## Which pressure gives ZnPbSeS (P4/mmm) the wanted density

This entry looks for the pressure at which ZnPbSeS (P4/mmm) has a density of 7.25 g/cm³, within 0.04 g/cm³. The runs use PBEsol in Quantum ESPRESSO 7.5. The choice of setting is limited to 0, 2, 4 and 6 GPa.

The first calculation is done at 0 GPa. It gives 7.14 g/cm³. A value that is too low calls for a change of setting. It is known that pressure raises the density. This points to 2 GPa. With 2 GPa, the value is 7.35 g/cm³. The target of 7.25 g/cm³ is bracketed by 0 GPa and 2 GPa. These are adjacent settings. Neither result lies within the tolerance. 2 GPa gives the closest value, 7.35 g/cm³. On a straight line between the two, the target is reached at about 1.0 GPa.